The aim is to find the strain along [0001] under uniaxial stress at which the band gap of LaTa3Pb3O12 (R3m) reaches 2.917 eV, to within 0.005 eV. This is answered with PBEsol calculations in GPAW 26.7.0. It should be borne in mind that the workflow permits runs at -1, 0, +1 and +2 % alone.

The first run, at 0 %, gives 2.887 eV. The value is too low. With only one point there is no indication of direction, so a second run follows at -1 %, giving 2.843 eV. The last two points, joined by a straight line, meet the target at around +0.7 %. Taking the nearest available setting, +1 %, the result is 2.919 eV. This is within tolerance of the target, so the search ends here.

A summary of the runs, in the order in which they were undertaken, is given in the following table.

```
strain (%)	band gap (eV)
0	2.887
-1	2.843
1	2.919
```